## Screening crystals of three elements for minimum direct gap

Among 13 crystals of three elements, the one sought has a minimum direct gap of 1.72 eV, allowing 0.10 eV. Its minimum direct gap is obtained candidate by candidate with HSE06 in the unnamed code. The geometries used here come from an earlier relaxation with r2SCAN. For every candidate the mean atomic mass is already available:

| candidate | structure | mean atomic mass (u) |
|---|---|---|
| YSc4N5 | C2/m | 34 |
| MgZnO2 | C2/m | 30 |
| MgGeO3 | Cmcm | 29 |
| ZnCdTe2 | Pmn2_1 | 108 |
| Sc4In3N7 | C2/m | 44 |
| TiZnO3 | R-3 | 32 |
| LiAlTe2 | I-42d | 72 |
| BeGeAs2 | I-42d | 58 |
| HfGeO4 | Pmn2_1 | 53 |
| ZnPbO3 | R-3 | 64 |
| WSnO5 | Cm | 55 |
| Ba2Nb2O7 | C2/m | 52 |
| ScNbO4 | P-4m2 | 34 |

Within crystals of three elements, earlier results link a higher mean atomic mass to a smaller minimum direct gap in most cases, which guides the choice of candidates.

A first calculation, for MgGeO3, yields 4.75 eV. Too high a value calls for a higher mean atomic mass. The candidate LiAlTe2, with 72 u, is calculated next and gives 3.13 eV. Since the result exceeds the target, ZnCdTe2 follows, its mean atomic mass being higher at 108 u. The result is 1.76 eV. The search ends here, since this crystal meets the target of 1.72 eV.